This search looks for the biaxial strain in the (001) plane at which the strain normal to the plane of NiPdRh4S8 (F-43m) equals 3.08 % within 0.30 %. Each run is a PBE calculation in Quantum ESPRESSO. Calculations can be run at -2.4, -1.2, +1.2 and +2.4 %, but not at values in between or beyond these.

At +2.4 %, the first calculation yields -3.15 %. The value so far is too low. Since a crystal that is stretched in a plane usually gets thinner across it, I moved to -1.2 %, which gave 1.42 %. Drawing a straight line through the last two points, I expect the target at about -2.5 %. The run at -2.4 %, the nearest setting, gives 2.88 %. This result is close enough to the target of 3.08 %, and I end the search after three runs.

The following table gives the complete sequence of runs, in the order I ran them.

| strain (%) | normal strain (%) |
|---|---|
| 2.4 | -3.15 |
| -1.2 | 1.42 |
| -2.4 | 2.88 |